Search among crystals that contain gallium for a specified maximum zone-centre phonon frequency without LO shift

The question addressed here is which of 10 crystals that contain gallium reaches a maximum zone-centre phonon frequency without LO shift of 325.65 cm⁻¹, with a tolerance of 4.00 cm⁻¹. It is answered by calculating the maximum zone-centre phonon frequency without LO shift with r2SCAN+D3(BJ) in GPAW, candidate by candidate.

Previous calculations give the following values of the mean nearest-neighbour distance for the candidates.

```
candidate    structure  mean nearest-neighbour distance (Å)
GaBP2            P-4m2                                 2.11
GaInS2           P-6m2                                 2.43
GaTlAsP           Pmm2                                 2.47
GaSe               R3m                                 2.44
GaP        zinc blende                                 2.36
Ga2TeSe         P6_3mc                                 2.50
AlGaSbP           Pmm2                                 2.46
GaSe             P-6m2                                 2.45
GaIn3Te4          P3m1                                 2.74
Ga2TeSe            R3m                                 2.50
```

The search is guided by earlier results for crystals that contain gallium: in these, a larger mean nearest-neighbour distance is mostly accompanied by a lower maximum zone-centre phonon frequency without LO shift.

1. Ga2TeSe (R3m) is taken as the starting candidate, and its maximum zone-centre phonon frequency without LO shift is found to be 301.69 cm⁻¹.
2. Too low. The search turns to AlGaSbP, whose mean nearest-neighbour distance of 2.46 Å is smaller, and finds 407.42 cm⁻¹.
3. Too high, so GaTlAsP is tried next, with a larger mean nearest-neighbour distance of 2.47 Å. Its result is 327.29 cm⁻¹.

This is close enough to the target of 325.65 cm⁻¹, and the search concludes with this crystal after three runs.